What strain along [010] under uniaxial stress gives Fe5Ni3 (C2) a volume per atom of 10.850 Å³, within 0.005 Å³? PBEsol calculations in VASP provide the answer. The choice is limited to -4.5, -3, -1.5 and 0 %, since runs are possible only there.

The first result, at 0 %, is 10.895 Å³. So far the result is too high, and stretching a crystal usually gives it more volume. The search therefore continues with -3 %, giving 10.812 Å³. A straight line through the last two runs reaches the target at about -1.6 %. The nearest available setting, -1.5 %, gives 10.850 Å³. That is close enough to 10.850 Å³. The search needed three runs in all.